Finding the right band gap among crystals that contain gallium

Our candidates are 13 crystals that contain gallium. The goal is a band gap of 0.64 eV, within 0.09 eV. Each calculation uses LDA in VASP and covers one crystal. The geometry of each crystal was relaxed earlier, using r2SCAN. We do not need to calculate the mean atomic mass. It is known for all candidates:

| candidate | mean atomic mass (u) |
|---|---|
| Al4GaAsP4 (R3m) | 37.6 |
| Al2GaInSbAs3 (P1) | 73.1 |
| LiGaSe2 (I-42d) | 58.7 |
| GaBP2 (P-3m1) | 35.6 |
| GaIn4N5 (R-3m) | 59.9 |
| Al4GaInN6 (Cm) | 31.4 |
| Al2Ga3As5 (Imm2) | 63.8 |
| Ga8SbP7 (F-43m) | 56.0 |
| AlGaIn8As10 (Cm) | 88.2 |
| GaFe (CsCl type) | 62.8 |
| Ga2Ge2O7 (C2/c) | 36.1 |
| AlGa2InP4 (R3m) | 50.6 |
| Al2Ga3Sb4As (Imm2) | 82.5 |

Among crystals that contain gallium, a higher mean atomic mass mostly goes with a smaller band gap, according to earlier results. That helps us pick the next candidate.

First up is AlGa2InP4, with a band gap of 0.76 eV. This is too high, so we go to a crystal with a higher mean atomic mass. That is Ga8SbP7, with 56.0 u. Its result is 0.69 eV. This is the crystal we were looking for.